Goal: one of 12 crystals that contain bismuth with a mean nearest-neighbour distance of 2.6732 Å, within 0.0400 Å. Candidates are calculated singly with PBEsol in VASP 6.6.1.

The mean atomic mass of all candidates is known beforehand. It is given in the following table.

```
candidate     structure  mean atomic mass (u)
InTlBi2            P3m1                 184.3
Bi5As3Te6            Pm                 145.4
TiCdBi2             R3m                 144.6
TaPb2BiO6          Pmm2                  90.0
BiTe3               R3m                 147.9
ScAlBi2O6         P-6m2                  58.6
Ag2Bi2TeSCl4       Amm2                  93.5
MgZnBiSbN4        I-4m2                  59.6
PdBiSe            P2_13                 131.5
Ga2In2BiP3           Cm                  83.9
B4BiAsP2           Pmm2                  48.6
AlBiO3             Imma                  56.8
```

Earlier results for crystals that contain bismuth show that those with a higher mean atomic mass mostly have a larger mean nearest-neighbour distance. I use this to choose the next candidate. The first candidate is BiTe3, with a mean nearest-neighbour distance of 3.1568 Å. Too high, so I move to a lower mean atomic mass and pick Ag2Bi2TeSCl4 (93.5 u). The result is 2.6655 Å. With this crystal the search is complete after two runs.